**Target lattice parameter b of Zn3HgTe2S2 (Cm) by varying the share of Zn replaced by Mg**

Question: which share of Zn replaced by Mg gives Zn3HgTe2S2 (Cm) a lattice parameter b of 7.2946 Å, to within 0.0080 Å? Runs with MACE at the MACE-MPA-0+D3(BJ) level settle it. The calculations are limited to 0, 16.7, 66.7, 83.3 and 100 %.

First result: 7.1819 Å, at 16.7 %.

Since the value is too low and one run leaves the direction open, we test 83.3 % and get 7.2449 Å.

The step helped but fell short. A run further on, at 100 %, gives 7.2941 Å.

That is within tolerance, so no further run is needed. The search took three runs.